# A wanted maximum zone-centre phonon frequency without LO shift and where to find it among crystals that contain sulfur

In this example we search 10 crystals that contain sulfur for a maximum zone-centre phonon frequency without LO shift of 349.9 cm⁻¹, allowing 2.0 cm⁻¹, and we calculate the maximum zone-centre phonon frequency without LO shift of one candidate at a time with rVV10 in the unnamed plane-wave code.

Before starting, we list the volume per atom of each candidate, which is known from earlier calculations.

| candidate | volume per atom (Å³) |
|---|---|
| Ge7SnS8 (Cm) | 22.7 |
| GeSnBi4S8 (C2/m) | 25.9 |
| NbSn2S6 (P-3m1) | 22.4 |
| Sn2S3 (Pnma) | 24.5 |
| HfSnS4 (P2/m) | 23.4 |
| ZrSeS (P3m1) | 24.5 |
| TiS2 (P6_3/mmc) | 19.7 |
| NbSbS4 (P-6m2) | 21.8 |
| SnS2 (P6_3/mmc) | 23.1 |
| ZrTiSe2S2 (P3m1) | 22.9 |

Our choice is guided by earlier results for crystals that contain sulfur, in which a larger volume per atom mostly went along with a lower maximum zone-centre phonon frequency without LO shift.

For the first candidate, Ge7SnS8, the maximum zone-centre phonon frequency without LO shift comes to 304.8 cm⁻¹. Since the value is too low, the search turns to a smaller volume per atom, choosing NbSbS4 (21.8 Å³). It gives 356.4 cm⁻¹. A linear estimate from the last two results places the target near a volume per atom of 21.9 Å³. Among those left, NbSn2S6 comes closest with 22.4 Å³, and the calculation gives 349.4 cm⁻¹. With this result inside the tolerance, we have found the crystal we were looking for.